### Looking for the share of Te replaced by S that gives Zn4Te3Se (P-43m) the wanted lattice parameter a

At which share of Te replaced by S does the lattice parameter a of Zn4Te3Se (P-43m) come to 5.60 Å, give or take 0.03 Å? We answer this with PBEsol runs in VASP. The available settings are limited to 0, 33.3, 66.7 and 100 %, and the answer must be sought among these.

At 100 % the first run comes out at 5.43 Å. Since the first run already used an extreme setting and its value was too low, the search can only move one way. 66.7 % is next and gives 5.61 Å. This falls within the tolerance of the target, and the search ends after two runs. For the record, interpolation between runs puts exactly 5.60 Å at about 68.6 %.